There are 14 crystals that contain germanium to choose from, and the aim is a minimum direct gap of 1.963 eV, within 0.090 eV. Each candidate's minimum direct gap is computed separately at the LDA level in FLEUR MaX-R8.1. The geometries used here are those obtained from an earlier relaxation with rev-vdW-DF2.

The mean atomic mass is already known for every candidate and is listed in the following table.

| candidate | structure | mean atomic mass (u) |
|---|---|---|
| Y2Ge2Te5 | P-3m1 | 106.8 |
| GeF2 | Pnma | 36.9 |
| GeS | Cmcm | 52.3 |
| GeO | Pmn2_1 | 44.3 |
| ScGe2SbSe5 | P3m1 | 78.5 |
| GeSnSe2 | Pmn2_1 | 87.3 |
| GeSnS2 | Pmn2_1 | 63.9 |
| Ge2TeSe | P2_1/m | 88.0 |
| GeBi3SbSe7 | P3m1 | 114.5 |
| CdGe2Cl6 | P-3m1 | 52.3 |
| GeSnS2 | P2_1/m | 63.9 |
| Ge2SnTeSe2 | P3m1 | 91.6 |
| Ge2BiAsTe5 | P3m1 | 118.6 |
| In2Ge2O5 | P-3m1 | 50.5 |

Which candidate to try is decided with reference to crystals that contain germanium, for which earlier work shows that a higher mean atomic mass is mostly accompanied by a smaller minimum direct gap.

First in line is Ge2TeSe, with a calculated minimum direct gap of 0.305 eV. This is too low, so a crystal with a lower mean atomic mass is taken next: GeS, whose mean atomic mass is 52.3 u. It gives 0.841 eV. The value lies below the target, and GeF2, whose mean atomic mass of 36.9 u is lower, is tried next. The result is 4.288 eV. The two most recent results, taken as lying on a straight line, indicate a mean atomic mass of approximately 47.3 u. GeO, with 44.3 u, is closest to this and yields 1.924 eV. This is the crystal that was sought, and the search ends after four runs.